Calculations with PBE in the unnamed code determine the band gap of 10 crystals that contain lanthanum, one at a time, until one comes to 3.39 eV, within 0.10 eV.

For each candidate, the formation energy is known from earlier calculations:

| candidate | structure | formation energy (eV/atom) |
|---|---|---|
| NaSrLaTeO6 | F-43m | −2.1347 |
| LaTi2AgO6 | P4/mmm | −2.7133 |
| La2GaNiSb4 | P-4m2 | −0.6610 |
| LaErO3 | P3m1 | −3.3180 |
| LaOs4As12 | Im-3 | −0.3582 |
| LaF3 | P6_3/mmc | −4.1201 |
| SrLaPd4Ge4 | P4/mmm | −0.7692 |
| LaScO3 | I4/mcm | −3.4593 |
| La2CoSnO6 | Fm-3m | −2.1597 |
| LaTaP2F2 | R-3m | −1.4112 |

The choice among crystals that contain lanthanum is guided by earlier results. Within crystals that contain lanthanum, a higher formation energy mostly comes with a smaller band gap.

First, LaTi2AgO6 is calculated: 1.85 eV. With the value too low, the next candidate is LaScO3, with a lower formation energy (−3.4593 eV/atom). It yields 3.33 eV. This is the crystal sought. The search took two runs.